### Finding the biaxial strain in the (11-20) plane that gives AlBP2 (R3m) the wanted band gap

The goal is a band gap of 0.18 eV for AlBP2 (R3m), within 0.01 eV. We change the biaxial strain in the (11-20) plane and calculate the band gap with PBEsol, using Quantum ESPRESSO. Pick the setting from this list: -1.5, -1, -0.5 and 0 %. Other values cannot be run.

Run 1 is at 0 %. We get 0.34 eV. The first run used the setting at one end of the range, and its value is too high. Only settings on one side are left. The next run uses -0.5 %. It gives 0.30 eV. That was the right direction, but we are not there yet. Next we run at -1 %. It gives 0.25 eV. A straight line through the last two points crosses the target near -1.70 %. The closest setting we can run is -1.5 %. It gives 0.18 eV. This is within the tolerance, so the search ends.